Our target is a work function of 4.598 eV for NiSi2 (fluorite), within 0.004 eV. We vary the thickness of a film with (110) faces and calculate each setting with PBE in VASP 6.6.1. PBEsol supplies the relaxed structures on which these calculations rest. We treat the settings as a discrete list: 3.8, 7.6, 11.4 and 15.2 Å. A run at any value outside this list is not possible.

A first calculation at 15.2 Å gives 4.630 eV.

Our first choice is the setting at one end of the range, and the result is too high. Only one side is left to search. We continue with 7.6 Å, which gives 4.595 eV. This is within the tolerance, so the search stops here.